Question: which of 9 crystals of space group P3m1 has a minimum direct gap of 1.2 eV, within 0.1 eV? The minimum direct gap is calculated with HSE06@PBE in GPAW 26.7.0, one candidate at a time. The atomic positions and cells were relaxed with r2SCAN before this step. The table gives the mean atomic mass, known for all candidates.

```
candidate   mean atomic mass (u)
In3AsP2                    80.22
Zn6TeSe3S2                 68.41
SrGaSnH                    69.27
YAlAs2                     66.43
YAlP2                      44.46
YAlN2                      35.98
Zr2HfPb3O9                 75.10
Mg2Zn3HgS6                 53.14
LuYO3                      62.37
```

Among crystals of space group P3m1, earlier results link the two properties. When the mean atomic mass is higher, the minimum direct gap is mostly smaller. The choice follows this.

The search begins with YAlAs2, whose minimum direct gap is 1.9 eV. The result is above the target. So the next pick is SrGaSnH, with a higher mean atomic mass of 69.27 u. It gives 1.1 eV. This crystal matches the target 1.2 eV. The search stops after two runs.